**Search over pressure for a chosen volume per atom in SrTiO3 (P4mm)**

Search over the pressure for SrTiO3 (P4mm), target volume per atom 12.32 Å³, tolerance 0.06 Å³. Method PBE+SOC, program SIESTA. Runs can be set up at 0, 5, 10, 15 and 20 GPa. Intermediate settings are not possible.

Starting at 5 GPa, the result is 11.91 Å³. With the value too low, 0 GPa is taken next, since pressure lowers the volume per atom. Obtained: 12.29 Å³. The target was 12.32 Å³, and this result is within tolerance. Done.